The volume per atom of RuAs2 (Pnnm) depends on the biaxial strain in the (001) plane, and SevenNet-l3i5+D3(BJ) runs in SevenNet are used to find where it reaches 17.01 Å³, within 0.04 Å³. The workflow accepts 0, +1, +2 and +3 % as settings and no others.

The first run, at +2 %, gives 17.08 Å³.

The current value is too high. Since stretching a crystal usually gives it more volume, the next run uses 0 %, which gives 16.71 Å³.

Between 0 % and +2 % the result crosses the target, so +1 % is tried next and gives 16.89 Å³.

Between +1 % and +2 % the result passes the target of 17.01 Å³, but both values stay outside the tolerance and no further setting is available. The best result is 17.08 Å³, at +2 %. A straight line through the two results reaches the target at about +1.6 %.